Which of 8 crystals of space group Pm-3m has a Young's modulus of 52.71 GPa? A deviation of up to 10.00 GPa is accepted. The Young's modulus is computed with PBE in VASP 6.6.1, for one crystal after another.

For each candidate, the volume per atom is already known from earlier calculations. The table shows these values.

\begin{tabular}{lr}
\hline
candidate & volume per atom (Å³) \\
\hline
Sr3SnO & 27.80 \\
Zr4CN3 & 12.36 \\
Ba4TeSe3 & 38.82 \\
Ca3GeS & 29.12 \\
Cs3KCl4 & 41.93 \\
Nb4CN3 & 10.90 \\
HfTa3C4 & 11.50 \\
Mg3CdO4 & 10.95 \\
\hline
\end{tabular}

The choice of candidates is guided by earlier results for crystals of space group Pm-3m. In these, the Young's modulus is mostly lower when the volume per atom is larger. Sr3SnO is calculated first. It gives 83.94 GPa. The value is too high. Ca3GeS is calculated next, because its volume per atom of 29.12 Å³ is larger. The result is 65.23 GPa. The result lies above the target. The search moves to a larger volume per atom. The next candidate is Ba4TeSe3, with 38.82 Å³. It yields 49.75 GPa. This crystal meets the tolerance. The search among candidates is complete.